The task: find the biaxial strain in the (100) plane that gives CuAg2Sn (Pmn2_1) an in-plane stress of -2.42 GPa, within 0.20 GPa. We use PBEsol in VASP 6.6.1. The available runs use -1.6, -0.8, +0.8 and +1.6 %, and nothing lies in between.

A first run at +1.6 % returns 1.76 GPa. At this point the value is too high. The next run uses -0.8 %, because more stretching needs more tensile stress, and it gives -1.14 GPa. A linear estimate gives about -1.86 %. Since -1.6 % is the nearest available setting, we run it and get -2.52 GPa. The result falls within the tolerance, which completes the search.

All runs from the steps above appear in the table below, in the sequence in which they take place.

| strain (%) | in-plane stress (GPa) |
|---|---|
| 1.6 | 1.76 |
| -0.8 | -1.14 |
| -1.6 | -2.52 |